The question is at which biaxial strain in the (001) plane the density of Ni2Cu3AgSn2 (Pm) reaches 9.295 g/cm³, within 0.010 g/cm³. This is answered by calculations with SevenNet-l3i5 in SevenNet 0.13.0. Apart from -1, 0, +1 and +2 %, no settings are accessible to the runs.

Starting at 0 %, the result is 9.237 g/cm³. The value so far is too low. Since stretching a crystal usually lowers its density, the next run uses −1 %, which gives 9.298 g/cm³. This falls within the tolerance, so the search is complete after two runs.